Among 10 crystals that contain barium, one with a minimum direct gap of 2.3 eV within 0.1 eV is sought. Candidates are calculated one after another using rev-vdW-DF2 in Quantum ESPRESSO. The candidates and their previously known mean atomic mass are as follows.

```
candidate                  mean atomic mass (u)
Ba3SnI8 (P3m1)                           128.83
BaO (P4/nmm)                              76.66
BaSnO2 (Pma2)                             72.01
Ba2TaBiO6 (Pmm2)                          76.06
BaSn2PbF8 (C2/m)                          61.16
BaPbF4 (P4/nmm)                           70.09
BaLiF3 (cubic perovskite)                 40.25
BaPbO2 (Pma2)                             94.13
BaSnCl4 (R-3m)                            66.31
BaSnPCl (R3m)                             80.62
```

Earlier calculations on crystals that contain barium indicate that mean atomic mass and minimum direct gap mostly move in opposite directions: a higher mean atomic mass usually accompanies a smaller minimum direct gap. The candidates are chosen accordingly. The initial calculation, for BaPbF4, yields 4.2 eV. The value lies above the target. The search therefore moves to BaPbO2, with a higher mean atomic mass of 94.13 u, and obtains 1.8 eV. Joining the two latest results by a straight line gives a mean atomic mass of roughly 89.12 u for the target. Among those left, BaSnPCl (80.62 u) is nearest, and its result is 1.2 eV. Contrary to the guide, the result for BaSnPCl lies further from the target. The mean atomic mass alone does not decide the outcome, so the search proceeds. A result below the target calls for a crystal with a lower mean atomic mass. The next candidate, Ba2TaBiO6 (76.06 u), gives 2.3 eV. With its result inside the tolerance, this crystal is the one sought, and no further candidates are examined.